There are 9 crystals of space group P3m1 to choose from. We want an isotopically pure lattice thermal conductivity at 300 K of 52.2 W/(m K), with a tolerance of 2.0 W/(m K). GPAW computes one candidate at a time with PBEsol. From earlier calculations we have the following transverse speeds of sound.

```
candidate	transverse speed of sound (km/s)
AlInAsP	2.810
Al2InAs3	2.788
Zn2TeS	2.291
ZnBeS2	3.591
MgGeN2	4.054
InAlN2	3.638
ZrSiC2	3.432
ZrGeC2	3.138
Al3As2P	3.550
```

We limit the rule to crystals of space group P3m1. For these, earlier results show that a higher transverse speed of sound mostly means a higher isotopically pure lattice thermal conductivity at 300 K. The next candidate is chosen accordingly.

1. The first candidate is InAlN2. Its isotopically pure lattice thermal conductivity at 300 K comes out as 89.6 W/(m K).
2. Too high. The next candidate needs a lower transverse speed of sound. We take Al2InAs3, at 2.788 km/s. The result is 20.4 W/(m K).
3. A linear estimate asks for a transverse speed of sound of about 3.179 km/s. Of the remaining crystals, ZrGeC2 is nearest, with 3.138 km/s. This gives 51.9 W/(m K).

This crystal is the one we were looking for. The search ends.